The task is to find, among 16 films with (010) faces, a crystal whose ionisation energy is 4.7 eV within 0.1 eV. Calculations with HSE06@PBE in GPAW 26.7.0 treat one candidate after another. A relaxation with r2SCAN preceded these calculations and fixed the structures. The table lists the band gap of every candidate, taken from earlier calculations.

| candidate | crystal structure | film | band gap (eV) |
|---|---|---|---|
| Si3Sn(010) | Fmm2 | 14.5 Å, H-capped | 1.0 |
| Ag2S(010) | Cmcm | 3.5 Å | 3.4 |
| CaH2(010) | Pnma | 8.9 Å | 4.2 |
| PbSnS2(010) | Amm2 | 6.1 Å | 1.3 |
| ZrO2(010) | P2_1/c | 7.8 Å | 3.6 |
| AlBN2(010) | Cm | 4.0 Å | 2.5 |
| AlGa2Sb2As(010) | Imm2 | 8.6 Å | 1.3 |
| CdP2(010) | Pna2_1 | 8.2 Å | 1.3 |
| LiHC2O2(010) | P-1 | 9.4 Å | 4.5 |
| Al3AsPN(010) | Imm2 | 7.4 Å | 1.5 |
| Ba3P4(010) | Fdd2 | 18.3 Å | 1.0 |
| MgPbS2(010) | Pmmn | 14.2 Å | 1.9 |
| CsGeBr2Cl(010) | Cm | 8.0 Å | 4.0 |
| InAlN2(010) | Cm | 6.6 Å | 2.2 |
| SnSiO4(010) | Cmmm | 12.9 Å | 3.4 |
| CdBiS2Br(010) | C2/m | 6.0 Å | 1.9 |

The choice of candidate follows a pattern seen earlier for films with (010) faces. Where the band gap is larger, the ionisation energy is mostly higher as well.

1. For CsGeBr2Cl(010), calculated first, the result is 6.5 eV.
2. Too high. The next candidate should have a smaller band gap, so we take InAlN2(010) (2.2 eV). Its result is 6.1 eV.
3. This is too high, so a crystal with a smaller band gap is next: Si3Sn(010), with 1.0 eV. It gives 4.7 eV.

That settles the search: this crystal is the one wanted.